# Determination of the biaxial strain in the (10-10) plane yielding a specified in-plane stress for ZnHgS2 (P3m1)

For ZnHgS2 (P3m1), the biaxial strain in the (10-10) plane that brings the in-plane stress to -1.062 GPa within 0.100 GPa was sought through calculations with PBEsol in VASP 6.6.1. The settings available for the runs are limited to -1, -0.5, +0.5 and +1 %.

Initially, a value of 1.034 GPa was obtained at +1 %. The result up to this point was too high. This, together with the fact that more stretching needs more tensile stress, led to +0.5 % being calculated next, and 0.515 GPa was obtained.

By a linear estimate, the target is reached at about -1.02 %. The run at the nearest setting, -1 %, yielded -1.037 GPa. The target of -1.062 GPa was thus met within the tolerance, and no further runs were made.